Effective hole mass of crystals of space group P2_1/c: selection of a candidate

The effective hole mass of 13 crystals of space group P2_1/c is calculated one candidate after another with PBEsol in the unnamed code, until one is within 0.06 mₑ of 1.15 mₑ.

From earlier calculations, the minimum direct gap of each candidate is known. The values are given in the following table.

| candidate | minimum direct gap (eV) |
|---|---|
| TiSiO4 | 1.488 |
| NaSb | 0.604 |
| LaScAl2O6 | 3.483 |
| BaSnS2 | 1.713 |
| BeCuN | 0.960 |
| Sb2O5 | 0.436 |
| HgP4 | 0.436 |
| LuScAl2O6 | 3.078 |
| ZrTiO4 | 2.184 |
| BeAgN | 1.302 |
| SrSnS2 | 1.143 |
| YScAl2O6 | 3.265 |
| IrSnSe | 0.865 |

Among crystals of space group P2_1/c, a larger minimum direct gap has mostly gone together with a larger effective hole mass in earlier results, and the choice was made accordingly.

The first candidate is BeAgN, with an effective hole mass of 0.72 mₑ.

The value is under the target. Next is BaSnS2, whose minimum direct gap is larger, at 1.713 eV. The result is 0.40 mₑ.

The result for BaSnS2 moved away from the target, against the rule of thumb. The minimum direct gap therefore does not determine the result alone. Because the result is too low, LuScAl2O6 is calculated next, as its minimum direct gap of 3.078 eV is larger. It gives 1.05 mₑ.

From the last two results, a linear estimate gives roughly 3.288 eV for the minimum direct gap. The candidate left that comes nearest is YScAl2O6 (3.265 eV). It gives 1.16 mₑ.

This is the crystal being searched for, and the search ends after four runs.